The task is to find the biaxial strain in the (001) plane at which Be2C (antifluorite) has a strain normal to the plane of 0.129 %, within 0.010 %. Calculations with PET-OMAD-S in UPET provide the answer. For this task, you pick your runs from -1.6, -0.8, +0.8 and +1.6 % and from nothing else.

The first run, at +1.6 %, gives -0.089 %. The current value is too low. From physics we know that a crystal that is stretched in a plane usually gets thinner across it, so -0.8 % is the sensible next choice. It yields 0.063 %. From a linear estimate, the target lies at about -1.84 %. You run the nearest setting, -1.6 %, which gives 0.123 %. The value is within the tolerance, and the search ends after three runs.